We want the pressure at which PbClF (P4/nmm) has a lattice parameter c of 7.2562 Å, to within 0.0100 Å. The runs below use PET-OMat-S in UPET 0.3.1. Keep in mind that the calculations are available at 0, 1, 2 and 4 GPa and at no other settings.

We start at 0 GPa. This gives 7.4148 Å. At this point the result is too high. It is known that pressure usually shortens the lattice parameters. Following that, the next run uses 1 GPa, and the value there is 7.3300 Å. From a linear estimate through the last two points, the target should be reached at roughly 1.9 GPa. Running at the nearest setting, 2 GPa, gives 7.2622 Å. This is acceptably close to the target of 7.2562 Å, so the search is complete.